Which of 14 films that contain phosphorus has an ionisation energy of 5.73 eV, within 0.08 eV? To answer this, the ionisation energy was calculated for one candidate at a time with PBE in GPAW.

The band gap of each candidate, known from earlier calculations, is listed in the following table.

| candidate | crystal structure | film | band gap (eV) |
|---|---|---|---|
| Al3InP4(11-20) | P3m1 | 5.9 Å | 1.25 |
| LiMgP(10-10) | P-62m | 11.3 Å | 0.64 |
| ZnSiAsP(11-20) | R3m | 3.9 Å | 0.49 |
| Ga2AsP(100) | – | 8 Å, As at the surface | 1.64 |
| AlGa2SbP2(11-20) | P3m1 | 8.1 Å | 1.02 |
| Al2SbP(11-20) | R3m | 4.1 Å | 1.87 |
| Hf2P2S(10-11) | P-3m1 | 6.2 Å | 0.46 |
| BaCd2P2(11-20) | P-3m1 | 6.7 Å | 0.51 |
| Al4Bi2SbP(11-20) | P3m1 | 8.7 Å | 0.98 |
| Al4SbAs2P(11-20) | – | 8 Å, Sb at the surface | 0.97 |
| VPO4(100) | I-4 | 5.2 Å | 0.79 |
| K3P(0001) | P6_3/mmc | 15.2 Å | 0.25 |
| Al5As2P3(100) | Imm2 | 7.9 Å | 1.37 |
| Al3As2P(010) | Imm2 | 18.0 Å | 1.02 |

In earlier results for films that contain phosphorus, a larger band gap usually came with a higher ionisation energy. Candidates were selected with this in mind.

The first candidate is Al3As2P(010), with a calculated ionisation energy of 5.27 eV.

Since the value falls short, a candidate with a larger band gap comes next. That is Al3InP4(11-20) (1.25 eV), which gives 5.68 eV.

This matches 5.73 eV within the tolerance, and the search ends with this crystal.